# Finding the biaxial strain in the (0001) plane that gives Al2PN (P3m1) a chosen density

The aim is to find the biaxial strain in the (0001) plane giving Al2PN (P3m1) a density of 2.801 g/cm³, accurate to 0.008 g/cm³. Each run is an AM05 calculation in VASP. Only the settings -2, -1, 0, +1 and +2 % are available for runs.

At 0 %, the first value obtained is 2.748 g/cm³. The current value is too low. It is known that stretching a crystal usually lowers its density, so −1 % is the sensible next step. The run at −1 % gives 2.785 g/cm³. The last step went the right way but not far enough, so the next run is at −2 %, further on. It gives 2.825 g/cm³. None of the available settings is within the tolerance. The target, 2.801 g/cm³, falls between the results for −2 % and −1 %, and these two are neighbours. Of the two, −1 % is closer, with 2.785 g/cm³. Drawing a straight line between the two results gives about −1.4 % for the target.

Here is the full list of runs from this section, in the order they were run.

| strain (%) | density (g/cm³) |
|---|---|
| 0 | 2.748 |
| −1 | 2.785 |
| −2 | 2.825 |